Out of 11 crystals that contain selenium, which one has a refractive index of 2.462 (within 0.020)? To find out, we calculated the refractive index for the candidates one after the other, using PBEsol in Quantum ESPRESSO. For each candidate, the minimum direct gap is known from previous calculations:

| candidate | minimum direct gap (eV) |
|---|---|
| BeCd3SeS3 (R3m) | 1.456 |
| MgSe (wurtzite) | 2.530 |
| RbAuSe (Cmcm) | 1.956 |
| Cs4SeS4 (P-43m) | 1.587 |
| Be2TeSe (I-42d) | 2.018 |
| Sr4Te3Se (Pm-3m) | 1.621 |
| MgZn5Se6 (P3m1) | 1.319 |
| Na3CaYSe4 (P-43m) | 2.682 |
| Ca4Te3Se (Pm-3m) | 1.417 |
| SrCa2Se3 (P-3m1) | 2.735 |
| LaSeF (P6_3/mmc) | 1.569 |

For crystals that contain selenium, a larger minimum direct gap usually goes along with a lower refractive index, based on earlier results. This helped us choose the next candidate. We started with LaSeF, which gives 2.556. Since this is too high, the next candidate should have a larger minimum direct gap. We chose RbAuSe (1.956 eV) and got 2.214. The linear estimate from the last two results is a minimum direct gap of about 1.675 eV. We chose Sr4Te3Se, the nearest of those left at 1.621 eV, and got 2.465. This matches 2.462 within the tolerance, so the search is over.